This memo sets out a search for the biaxial strain in the (100) plane giving YSc2AlN4 (Cm) a volume per atom of 11.338 Å³ within 0.030 Å³, using r2SCAN calculations in VASP. Calculations can only be run at the following settings: -1.5, -0.75, 0, +0.75 and +1.5 %.

We began at +1.5 %, which gives 11.908 Å³. The value so far is too high. Since stretching a crystal usually gives it more volume, the next setting is 0 %, on the side this indicates. It gives 11.625 Å³.

On a linear estimate the target lies at roughly -1.52 %, so the next run was at -1.5 %. It gives 11.347 Å³. That is close enough to the target, and the search stops at this point.